Longitudinal speed of sound target across crystals that contain lanthanum

Search across 13 crystals that contain lanthanum. Target longitudinal speed of sound: 4.79 km/s ± 0.10 km/s. Each candidate is run with PET-OMat-S in UPET.

Earlier calculations supply mean nearest-neighbour distance for all candidates, listed below.

| candidate | mean nearest-neighbour distance (Å) |
|---|---|
| LaMn4In8 (I4/mmm) | 2.8237 |
| LaPd2Si3 (P6/mmm) | 2.6866 |
| LaAlO3 (R-3c) | 2.0354 |
| LaZn (CsCl type) | 3.2557 |
| La2Ag17 (R-3m) | 2.8750 |
| La7Sc (P-6m2) | 3.6232 |
| NaLaSbI (P4/mmm) | 3.2591 |
| La2GaIn (P4/mmm) | 3.3207 |
| LaCrSO2 (P4/mmm) | 2.2515 |
| LaHS (P4/nmm) | 2.6390 |
| LaPd2Ge3 (P6/mmm) | 2.7844 |
| LaHfTaO6 (P312) | 2.0687 |
| La2ZnAg (P4/mmm) | 3.2629 |

For crystals that contain lanthanum, a larger mean nearest-neighbour distance has mostly gone with a lower longitudinal speed of sound in earlier results. That trend steers the selection.

The first crystal calculated is La7Sc, with a longitudinal speed of sound of 2.46 km/s.

Result too low. Next candidate LaPd2Ge3, mean nearest-neighbour distance 2.7844 Å, smaller than before. Result 3.85 km/s.

Line through the last two results: mean nearest-neighbour distance ≈ 2.2172 Å. Nearest candidate left is LaCrSO2 at 2.2515 Å. It gives 6.27 km/s.

Straight-line estimate for mean nearest-neighbour distance: 2.5774 Å. Of the remaining crystals, LaHS (2.6390 Å) comes closest. Result 5.01 km/s.

Linear estimate: mean nearest-neighbour distance near 2.7067 Å. LaPd2Si3, at 2.6866 Å, is nearest among those left and gives 4.77 km/s.

The result is close enough to 4.79 km/s, so this crystal is the one. Search finished.